For As2Se3 (single layer), the biaxial strain in its plane is varied until the calculated film height equals 5.75 Å within 0.02 Å. All runs use r2SCAN in VASP. Calculations are available only at the settings -1.2, 0, +1.2 and +2.4 %.

The search begins at 0 %, where the result is 5.94 Å. The value is above the target, and one result alone does not indicate the direction to go. A second run at -1.2 % gives 6.06 Å. The last two results, joined by a straight line, point to about +1.9 %. Since the nearest available setting is +2.4 %, the next run is made there. It gives 5.75 Å. This meets the target of 5.75 Å within the tolerance, and the search concludes after three runs.